# Adjusting share of Se replaced by S to reach a chosen band gap in BiSbTeSe2 (single layer)

The task was to determine at which share of Se replaced by S BiSbTeSe2 (single layer) has a band gap of 1.284 eV to within 0.010 eV. I answered it with r2SCAN runs in the unnamed plane-wave code. My runs are restricted to a fixed set of settings, namely 0, 12.5, 50, 75 and 100 %.

At 100 %, the first result was 1.414 eV.

Because the first result was too high at the extreme setting, only one side of the range is left to search. I took 75 % next and obtained 1.349 eV.

A straight line through the last two runs reaches the target at about 50 %. The nearest available setting is 50 %, which gave 1.286 eV.

The result lies within the tolerance of the target, so no further runs are needed.

The following table gives each run I performed, in the order in which it was done.

```
share replaced (%),band gap (eV)
100,1.414
75,1.349
50,1.286
```